The goal is to find, among 14 crystals of the Cu3Au type, a crystal whose maximum zone-centre phonon frequency without LO shift is 300 cm⁻¹ to within 5 cm⁻¹. The maximum zone-centre phonon frequency without LO shift was computed with EAM in LAMMPS, candidate by candidate. Here are the candidates with their known mean atomic mass:

```
candidate  mean atomic mass (u)
FeAu3                     161.7
Ni3Au                      93.3
PdPt3                     172.9
CoCu3                      62.4
NiAg3                      95.6
Co3Au                      93.4
Pd3Pt                     128.6
TaCo3                      89.4
FeCo3                      58.2
Fe3Pt                      90.7
NiPd3                      94.5
Co3Pt                      93.0
Ti3Cu                      51.8
AuPd3                     129.1
```

The earlier results for crystals of the Cu3Au type point to a trend: a higher mean atomic mass mostly goes along with a lower maximum zone-centre phonon frequency without LO shift. That's what guides the choice here. Fe3Pt comes first, at 262 cm⁻¹. Since the result is below the target, I picked a crystal with a lower mean atomic mass, CoCu3 with 62.4 u, and got 289 cm⁻¹. That's too low, so next is a crystal with a lower mean atomic mass: Ti3Cu, at 51.8 u. It gives 299 cm⁻¹. It's within the tolerance, so this is the one. Total: three runs.